**Which share of Zn replaced by In gives MgZn2O3 (Cm) the wanted distance to the site's neighbours**

At which share of Zn replaced by In does the distance to the site's neighbours of MgZn2O3 (Cm) reach 2.102 Å, within 0.004 Å? This is answered with PBEsol calculations in the unnamed code. Calculations can be carried out only at the following settings: 0, 8.33, 12.5 and 25 %.

At 8.33 %, the first run gives 2.092 Å. The result lies below the target, but one run cannot tell which way to move. At 12.5 %, the second run gives 2.103 Å. Here the result falls within the tolerance, which concludes the search.